We wish to know the pressure at which the minimum direct gap of GaAlSb2 (P-4m2) comes to 0.713 eV, give or take 0.010 eV. Calculations with PBEsol, carried out in Quantum ESPRESSO, will settle the question. We are restricted to the settings 0, 2, 4 and 6 GPa, since runs are possible at these and at no others.

The opening run is made at 0 GPa, and it returns 0.513 eV. With the first run made at a limit of the range and its value too low, settings on only one side are left for consideration. 2 GPa is selected next. The result is 0.645 eV.

Since the last step helped without reaching the target, we carry on to 4 GPa and find 0.720 eV. This lies within the tolerance, so we are finished after three runs.